Which of 8 crystals of space group R32 has a band gap of 1.85 eV, within 0.10 eV? We calculate the band gap for one candidate at a time, with LDA in GPAW. Before these calculations we relax all structures with PBE.

The mean atomic mass needs no new calculation. The table shows it for each candidate.

| candidate | mean atomic mass (u) |
|---|---|
| CaZrAl2O6 | 28 |
| ScAlO3 | 24 |
| Mn2FeTe3 | 91 |
| TiAl2PbO6 | 41 |
| BaZrAl2O6 | 38 |
| Zn5Ge | 67 |
| AlIn2BO6 | 36 |
| SrZrAl2O6 | 33 |

Among crystals of space group R32, a higher mean atomic mass mostly goes with a smaller band gap, as earlier results show. This guides our next pick.

First we calculate CaZrAl2O6. We get 3.61 eV. We need a lower value, so we move to a higher mean atomic mass. TiAl2PbO6 has 41 u and gives 0.88 eV. A straight line through the two latest results points to a mean atomic mass near 36 u. The remaining candidate closest to this is AlIn2BO6 (36 u). The calculation yields 1.85 eV. This crystal meets the target. No further calculation is needed.